To find the strain along [001] under uniaxial stress at which YAlO3 (Pnma) attains a volume per atom of 10.04 Å³, within 0.01 Å³, we performed a series of PBEsol calculations with VASP. Since runs are possible only at -2, -1, 0, +1 and +2 %, the answer is restricted to these values.

We began at 0 %, where the calculation yields 10.13 Å³.

It is known that stretching a crystal usually gives it more volume. As the current result was too high, this pointed to -1 % as the next setting, and the run there gave 10.09 Å³.

A straight line through the last two results reaches the target at about -2.2 %. The nearest available setting is -2 %, which gives 10.05 Å³.

The result is thus within the tolerance, and the search concluded after three runs in total.